We look for the pressure at which Al5BP3N3 (Cm) has a density of 2.81 g/cm³, within 0.02 g/cm³. The runs use PET-OMat-S in UPET. The available settings are 0, 3, 6 and 12 GPa. No other settings can be run.

We start at 0 GPa. The result is 2.75 g/cm³. Because pressure raises the density, a result that is too low calls for a move toward 6 GPa. That run gives 2.89 g/cm³. The linear estimate is about 2.6 GPa. We use 3 GPa, the nearest setting, and obtain 2.82 g/cm³. This is within the tolerance, so the search ends.